## Finding the strain along [100] under uniaxial stress at which ZrGe2 (Cmcm) reaches a target mean nearest-neighbour distance

The question is which strain along [100] under uniaxial stress gives ZrGe2 (Cmcm) a mean nearest-neighbour distance of 2.7117 Å, with a tolerance of 0.0010 Å. MACE-MPA-0 calculations in MACE 0.3.16 settle it. Runs are restricted to 0, +1.2, +2.4 and +3.6 %, and the search is confined to these settings.

First, 0 %: the run gives 2.6963 Å. It is known that stretching a crystal usually moves its atoms apart. Because the current value is too low, the next run used +1.2 % and obtained 2.7042 Å. A linear estimate puts the target at roughly +2.3 %, so the next run is at +2.4 %, the closest setting. It gives 2.7123 Å. Since the result is within the tolerance, the search ends.